Here, 11 crystals that contain zinc are candidates for an effective hole mass of 0.495 mₑ, with a tolerance of 0.020 mₑ. Their effective hole masses are calculated singly with LDA, run in SIESTA, until one fits.

The following table gives the band gap for every candidate, taken from earlier calculations.

| candidate | structure | band gap (eV) |
|---|---|---|
| K2Zn3TeN2 | P6/mmm | 0.8 |
| Mg2ZnCdS4 | Pm | 2.4 |
| CaZn2N2 | P-3m1 | 1.1 |
| Zn3Cd3Te5Se | P3m1 | 0.3 |
| MgZn2S3 | Pmn2_1 | 2.5 |
| Zn2Cd4SeS5 | P3m1 | 0.8 |
| CdZnS2 | R3m | 1.4 |
| ZnBeS2 | P-6m2 | 1.8 |
| MgZn2CdSe4 | P3m1 | 1.1 |
| SrZn2P2 | P-3m1 | 0.7 |
| ZnAl3GaCdO8 | R3m | 3.0 |

The choice of candidates is guided by a trend seen in earlier results for crystals that contain zinc, in which a larger band gap is mostly accompanied by a larger effective hole mass.

Beginning with Mg2ZnCdS4, the effective hole mass is found to be 0.634 mₑ.

The result exceeds the target, and the search turns to a smaller band gap. The choice is ZnBeS2, at 1.8 eV, which yields 0.488 mₑ.

The result identifies this crystal as the one sought, which concludes the search.